The target is a lattice parameter a of 6.6123 Å for FePdPb4 (I422), within 0.0200 Å. The setting to vary is share of Pb replaced by Sn. Each run uses PBEsol in the unnamed plane-wave code. The settings at which a calculation may be performed are restricted to 0, 25, 50, 75 and 100 %.

At 0 %, the first run yields 6.8319 Å. An end setting was tried first, and the value was too high. The remaining settings all lie on one side of it. Next comes 25 %, which gives 6.7451 Å. The result came closer to the target. The next run moves further, to 50 %. It yields 6.6460 Å. The last step went the right way but not far enough. So the next run is further on, at 75 %. It gives 6.5521 Å. No setting meets the target of 6.6123 Å. The target lies between the results for 50 % and 75 %. These two settings are neighbours. Neither result is within the tolerance. The closest is 50 %, at 6.6460 Å. A straight line between the two results reaches 6.6123 Å at about 59 %.